We want to find the strain along [001] under uniaxial stress at which Ga4Sb3As (P-43m) has a transverse strain of -0.67 %, give or take 0.07 %. The runs use SevenNet-l3i5 in SevenNet. We can run the calculation at -2, -1, +1 and +2 %, and at no other setting.

At -2 %, the first calculation gives 0.68 %. The result so far is too high, and a crystal that is stretched in one direction usually shrinks across it. On that basis the search continues with -1 %, which returns 0.34 %. A straight line through the last two runs reaches the target at about +2.0 %. The nearest available setting is +2 %, which gives -0.64 %. That is close enough to the target of -0.67 %, and the search stops after three runs.